This section determines, by PBE calculations in VASP, the biaxial strain in the (100) plane for which the mean nearest-neighbour distance of AlGa2InSb4 (P-4m2) is 2.7119 Å, within 0.0020 Å. Calculations can be carried out only at the following settings: -1.5, -1, -0.5 and 0 %.

The initial run is made at 0 % and gives 2.7233 Å. At this stage the result was too high. It is known that stretching a crystal usually moves its atoms apart. Accordingly, the search moved to −1 %, where the calculated value was 2.7090 Å. With the target bracketed by the runs at −1 % and 0 %, the next run is placed at −0.5 %, giving 2.7170 Å. The target value, 2.7119 Å, falls between the results for −1 % and −0.5 %, which are neighbouring settings. Neither result lies within the tolerance, and the search therefore found no suitable setting. The setting −1 % comes closest, with 2.7090 Å, and a linear estimate places the target near −0.82 %.